The task: among 13 crystals of space group F-43m that contain silicon, find one with a maximum atomic spin moment of 1.488 μB, give or take 0.100 μB. Each candidate is calculated separately with PBE, using VASP. For each candidate, the volume per atom is known from earlier calculations and is shown in the table.

```
candidate    volume per atom (Å³)
MnFeCoSi                     11.0
Al13Fe4Si4                   14.8
ZnFeCoSi                     12.0
CoRe2Si                      13.4
Mn2NiSi                      11.3
InFeNi21Si6                  11.9
Cr4Ga13Si4                   15.9
Cu4SiSnO8                    10.8
Mn4Al13Si4                   15.0
Cr4Al13Si4                   15.4
Zn13Fe4Si4                   14.6
Ti2CoSi                      13.6
MnCoNiSi                     11.4
```

To choose the next candidate, we use a trend from earlier results for crystals of space group F-43m that contain silicon: where the volume per atom is larger, the maximum atomic spin moment is mostly smaller. We start with MnCoNiSi, which gives 3.208 μB. That's above the target. Next is Ti2CoSi, whose volume per atom is larger at 13.6 Å³, and it gives 1.394 μB. This crystal fits the target, and the search is done.